# Finding the share of As replaced by Sb that gives Ga2In2As3P (Pmm2) a chosen mean nearest-neighbour distance

Using SIESTA 5.4.2 with PBE, we search for the share of As replaced by Sb giving Ga2In2As3P (Pmm2) a mean nearest-neighbour distance of 2.5794 Å, within 0.0070 Å. The available settings are 0, 16.7, 50, 83.3 and 100 %, and runs are limited to these.

We start at 83.3 % and obtain 2.6151 Å.

This lies above the target. A second run at 100 % sets the direction and gives 2.6687 Å.

Turning back to the other side, a run at 50 % returns 2.5823 Å.

This lies within the tolerance of the target, so the search ends after three runs.

Below is every run from this study, in chronological order.

| share replaced (%) | mean nearest-neighbour distance (Å) |
|---|---|
| 83.3 | 2.6151 |
| 100 | 2.6687 |
| 50 | 2.5823 |